Question: which share of Zn replaced by Mg brings the lattice parameter a of Zn5CdO6 (Cm) to 12.14 Å, within 0.01 Å? We use MACE-MPA-0+D3(BJ) calculations in MACE to find out. You can run the calculation at 0, 20, 60, 80 and 100 %, but at no other setting.

First we calculate at 60 %. This gives 12.10 Å. The value is too low. We do not yet know the direction. A second run at 80 % gives 12.06 Å.

We went the wrong way. A run on the other side, at 0 %, gives 12.21 Å. A straight line through the last two points crosses the target near 37 %. The closest setting we can run is 20 %. It gives 12.16 Å. No setting meets the tolerance. The neighbouring settings 20 % and 60 % give results on either side of 12.14 Å. The better of the two is 20 %, at 12.16 Å. Linear interpolation puts the target near 33 %.